At which strain along [0001] under uniaxial stress does the maximum zone-centre phonon frequency without LO shift of Si (P6_3/mmc) reach 608.4 cm⁻¹, within 0.6 cm⁻¹? Calculations with modified Tersoff in LAMMPS 22 Jul 2025 answer this. Runs can be performed at 0, +0.8, +1.6 and +2.4 % and at no other setting.

Starting at 0 % gives 619.7 cm⁻¹. With the first run at an extreme setting giving too high a value, the search can continue on one side only. It continues with +0.8 %, which gives 616.5 cm⁻¹. By a straight line through the last two results, the target lies at about +2.82 %. Run at the nearest setting, +2.4 %: 608.2 cm⁻¹. The target 608.4 cm⁻¹ is met within the tolerance, which ends the search after three runs.

Below, the same runs appear in the order in which they were carried out.

```
strain (%)	max. phonon at Γ, no LO shift (cm⁻¹)
0	619.7
0.8	616.5
2.4	608.2
```